Identification of a crystal with a specified maximum zone-centre phonon frequency without LO shift among crystals that contain strontium

This search concerns 13 crystals that contain strontium, of which one with a maximum zone-centre phonon frequency without LO shift within 30 cm⁻¹ of 168 cm⁻¹ is to be found. Each candidate is evaluated separately in the unnamed plane-wave code with r2SCAN+D3(BJ)-ATM. For each candidate, the mean nearest-neighbour distance has been obtained in earlier calculations. These values are listed here.

| candidate | mean nearest-neighbour distance (Å) |
|---|---|
| Sr2HfSnO6 (Fm-3m) | 2.2037 |
| SrO (rock salt) | 2.5722 |
| Sr2TiO4 (I4/mmm) | 2.1028 |
| SrHgPI (Pmm2) | 2.8207 |
| SrCa2As2 (P-3m1) | 2.9768 |
| Sr2HfSiO6 (Fm-3m) | 2.0141 |
| SrCaTi2O6 (I-42m) | 2.0606 |
| SrCl2 (fluorite) | 3.0148 |
| Sr2LaNbO6 (Fm-3m) | 2.2235 |
| Sr2TaAlO6 (Fm-3m) | 2.0829 |
| BaSrTi2O6 (R3m) | 2.0572 |
| Sr2HfGeO6 (Fm-3m) | 2.0855 |
| Sr2NbGaO6 (Fm-3m) | 2.1302 |

Among crystals that contain strontium, a larger mean nearest-neighbour distance has mostly been found together with a lower maximum zone-centre phonon frequency without LO shift in earlier results, and the search is guided accordingly.

SrCa2As2 was calculated first and yielded 223 cm⁻¹.

To bring the value down, the search moved to a larger mean nearest-neighbour distance: SrCl2, with 3.0148 Å, gave 187 cm⁻¹.

The target is met by SrCl2, at 187 cm⁻¹. The search required two runs.